This search goes through 9 crystals that contain cadmium looking for an effective electron mass of 0.18 mₑ, within 0.01 mₑ. We run LDA in GPAW on one candidate at a time. Here is the minimum direct gap of every candidate, as found in earlier calculations.

| candidate | structure | minimum direct gap (eV) |
|---|---|---|
| MgCd2Te2S | I-4m2 | 1.07 |
| CdS | wurtzite | 1.02 |
| Zn5CdTe6 | C222 | 0.48 |
| ZnCd3S4 | P3m1 | 1.11 |
| Mg6ZnCdO8 | Cmmm | 2.02 |
| ZnCd3Se4 | Cm | 0.47 |
| BeCdSeS | P3m1 | 1.82 |
| BaCdFeH6 | F-43m | 1.47 |
| Mg3Zn2Cd3Se8 | Pm | 1.16 |

Previous calculations on crystals that contain cadmium show a pattern: where the minimum direct gap is larger, the effective electron mass is mostly larger as well. This steers our choice.

Starting with Zn5CdTe6, we get an effective electron mass of 0.06 mₑ.

The result is below the target, so the next pick has a larger minimum direct gap. That is CdS, with 1.02 eV, and it gives 0.11 mₑ.

Going by a linear estimate from the last two results, the target lies at a minimum direct gap of about 1.78 eV. The best match left is BeCdSeS at 1.82 eV, giving 0.18 mₑ.

With that, we have found the crystal we wanted, and no further candidates need checking.